The aim here is to find the share of Cd replaced by Hg at which the longitudinal speed of sound of Cd8Te6SeS (Pmm2) reaches 3.136 km/s within 0.040 km/s, using Stillinger-Weber calculations in LAMMPS. Runs are available at 0, 37.5, 50, 75 and 100 % and at no other settings, which means the setting in question can only be one of these.

At 100 %, the first value obtained is 2.831 km/s. With the first run placed at an extreme setting and its result too low, the remaining choices all lay on one side of it. The search therefore continued with 50 %, and the result there was 3.157 km/s. Since the value is within the tolerance, the search ends at this run, having used two runs in total.